**Which biaxial strain in the (11-20) plane gives CoCu3 (R-3m) the wanted density**

This search sought the biaxial strain in the (11-20) plane giving CoCu3 (R-3m) a density of 9.79 g/cm³, within 0.02 g/cm³. All runs used PBEsol with the unnamed code. Runs were possible only at -4.5, -3, -1.5 and 0 %.

A first calculation at -3 % returned 9.66 g/cm³.

It is known that stretching a crystal usually lowers its density. Because the current value was too low, -4.5 % was chosen next. It gave 9.79 g/cm³. The result fell inside the tolerance, so no further runs were made. The search took two runs.